### How strain along [001] under uniaxial stress controls the transverse strain of AgMo5 (P2/m)

For AgMo5 (P2/m), the transverse strain depends on strain along [001] under uniaxial stress. Which value gives 0.40 %, within 0.07 %? MACE-MPA-0 calculations in MACE 0.3.16 decide. Each run must use one of the listed settings. These are -2, -1, +1 and +2 %.

At -2 %, the first run gives 0.74 %. Here the result is too high. It is known that a crystal that is stretched in one direction usually shrinks across it. Following this, we try -1 %. It yields 0.36 %. The result matches 0.40 % within the tolerance. We stop here.